Of 8 point defects in crystals that contain vanadium, which reaches a substitution energy of 1.415 eV, within 0.080 eV? Calculations with PET-MAD-S 1.6 in UPET answer this, one candidate at a time. Earlier calculations give the change in volume per atom for each candidate, as follows.

| candidate | crystal structure | defect | change in volume (%) |
|---|---|---|---|
| V2GaC | P6_3/mmc | Ge-doped, cell of 32 atoms | 0.02 |
| VAl3 | I4/mmm | Si-doped, cell of 36 atoms | -0.51 |
| Ti3VSi4 | Pmmm | Ta-doped, cell of 32 atoms | 0.48 |
| VIr | P4/mmm | Nb-doped, cell of 32 atoms | 1.25 |
| VMo3N4 | P-3m1 | Nb-doped, cell of 32 atoms | 1.48 |
| Zr3VC4 | Pm-3m | Ta-doped, cell of 32 atoms | 0.73 |
| VSiC2 | P3m1 | In-doped, cell of 32 atoms | 3.15 |
| V3Ge | Pm-3n | Si-doped, cell of 32 atoms | -0.49 |

Within point defects in crystals that contain vanadium, earlier results show change in volume per atom and substitution energy mostly rising together, a larger change in volume per atom with a higher substitution energy. This guides the search.

Starting with In-doped VSiC2 gives a substitution energy of 3.421 eV. The value lies above the target, so Nb-doped VIr is chosen for its smaller change in volume per atom, 1.25 %. It yields 0.025 eV. The value falls short of the target, so the next candidate has a larger change in volume per atom. Nb-doped VMo3N4, at 1.48 %, gives 0.420 eV. The search ended without a match. From the results and the search rule, the wanted crystal should have a change in volume per atom between 1.48 % and 3.15 %, but no untried candidate falls in that range. The closest result was that of Nb-doped VMo3N4, at 0.420 eV.